Aim: the biaxial strain in the (001) plane that brings the Fermi velocity of ZrTiN2 (P4/mmm) to 7.118 ×10⁵ m/s, within 0.020 ×10⁵ m/s. Method: PBE in VASP. I can run the calculations only at the following settings: -2.4, -1.2, 0, +1.2 and +2.4 %.

I begin with a run at -1.2 % and obtain 7.050 ×10⁵ m/s. The result falls short of the target. To see which way to move, I make a second run at -2.4 %, which gives 7.108 ×10⁵ m/s. With this the target is met, and I close the search after two runs.